To find the biaxial strain in the (0001) plane that gives InP (wurtzite) an in-plane stress of 2.441 GPa (within 0.300 GPa), we ran a series of WC calculations in Quantum ESPRESSO. For this question, the choice is limited to -2, -1, +1 and +2 %, since those are the only settings at which runs are possible.

The first run, at −1 %, gives −1.428 GPa. At this point the result is too low. It is known that more stretching needs more tensile stress. Following that, the next run uses +2 %, and the value there is 2.599 GPa. That meets the target within the tolerance, which ends the search after two runs.